Screening crystals of space group I4/mmm for a target net spin moment per atom

Among 10 crystals of space group I4/mmm, one with a net spin moment per atom of 0.767 μB (within 0.070 μB) is sought. Candidates are calculated one after the other with r2SCAN in the unnamed code. The crystal structures had been relaxed beforehand with PBEsol, a different method from the one used here.

Earlier calculations provide density of states near the Fermi level for all candidates, as summarised below.

| candidate | DOS within 0.2 eV of the Fermi level (states/eV per atom) |
|---|---|
| Nb4CrN5 | 0.41 |
| Fe4Pt | 0.66 |
| Co2NiMo2 | 0.83 |
| Sr2RhO4 | 0.30 |
| BaMn2P2 | 0.51 |
| MnGaNi2 | 0.38 |
| La2Co2Se2O3 | 0.22 |
| Sr2VO4 | 0.28 |
| HoFe2Sn2 | 0.89 |
| FeNi3 | 0.85 |

Since earlier results for crystals of space group I4/mmm show that a larger net spin moment per atom is mostly found together with a higher density of states near the Fermi level, the candidates were chosen accordingly.

Starting with MnGaNi2, a value of 1.102 μB is found. This is too high, so a crystal with a lower density of states near the Fermi level is taken next: Sr2VO4, with a density of states near the Fermi level of 0.28 states/eV per atom. It gives 0.142 μB. From a straight line through the two most recent results, a density of states near the Fermi level of about 0.35 states/eV per atom is expected to meet the target. Sr2RhO4, with 0.30 states/eV per atom, is nearest among those left and yields 0.155 μB. No crystal meeting the criterion was identified in three runs. The required density of states near the Fermi level is estimated to lie between 0.30 states/eV per atom and 0.38 states/eV per atom, judging from the results obtained and the rule followed in the search. None of the candidates not yet computed has a value in that range. The best result was recorded for MnGaNi2: 1.102 μB.